To find the strain along [110] under uniaxial stress that brings the volume per atom of ZrC (rock salt) to 13.388 Å³, within a tolerance of 0.020 Å³, a sequence of PBE calculations was run with CP2K. It should be kept in mind that the available settings are limited to -1.5, 0, +1.5 and +3 %.

The first run, at 0 %, gives 13.166 Å³.

The result so far was too low, and since stretching a crystal usually gives it more volume, the next run used +1.5 %, which gave 13.282 Å³.

The last two results, joined by a straight line, point to a setting of about +2.9 %. The nearest one, +3 %, gives 13.399 Å³.

As this result falls within the tolerance around the target of 13.388 Å³, the search stopped at this point.